The question in this section is which of 13 crystals with the Heusler structure has a density of 4.5 g/cm³, to within 0.3 g/cm³. The density was calculated one candidate at a time with PBE in GPAW 26.7.0. Below is a table of the candidates with their mean atomic mass, which is already known.

| candidate | mean atomic mass (u) |
|---|---|
| Li2LuMg | 53.3 |
| MnAlFe2 | 48.4 |
| AlGaNi2 | 53.5 |
| MnInNi2 | 71.8 |
| AlRu2W | 103.2 |
| Sr2LuIn | 116.3 |
| InCo2Ge | 76.3 |
| TaAlRu2 | 102.5 |
| AlRu2Mo | 81.3 |
| Ni2AgSn | 86.0 |
| LiAg2Sb | 86.1 |
| MnRh2Si | 72.2 |
| LiTaRu2 | 97.5 |

For crystals with the Heusler structure, earlier results suggest that a higher mean atomic mass usually goes with a higher density. This trend helped to decide which candidate to try next.

1. For the first candidate, Li2LuMg, the density is 4.0 g/cm³.
2. Since the result is too low, I moved to MnInNi2, whose mean atomic mass is higher at 71.8 u, and this gives 8.6 g/cm³.
3. Based on a straight line through the last two results, the mean atomic mass needed is about 55.3 u. The closest remaining candidate is AlGaNi2 (53.5 u), giving 7.2 g/cm³.

The search therefore ended without a match. On the basis of the results so far and the rule guiding the search, the crystal being sought should have a mean atomic mass between 53.3 u and 53.5 u, yet none of the untried candidates falls within that range. The closest result was that of Li2LuMg, at 4.0 g/cm³.